Choosing the biaxial strain in the (001) plane that gives Mg4TeSe3 (Cm) a target volume per atom

In this exercise we ask at which biaxial strain in the (001) plane the volume per atom of Mg4TeSe3 (Cm) reaches 28.4 Å³, within 0.1 Å³. We answer it with PBEsol calculations in VASP 6.6.1. Only the settings -3, -1.5, 0, +1.5 and +3 % are open to us, so we work with these.

Our first try is at 0 %, and it comes out at 27.8 Å³.

The value so far is too low. Since stretching a crystal usually gives it more volume, the next setting should be +1.5 %. It gives 28.2 Å³.

Since the last change went the right way but not far enough, the next setting is +3 %. It gives 28.5 Å³.

That is within the tolerance of the target, so no further runs are needed.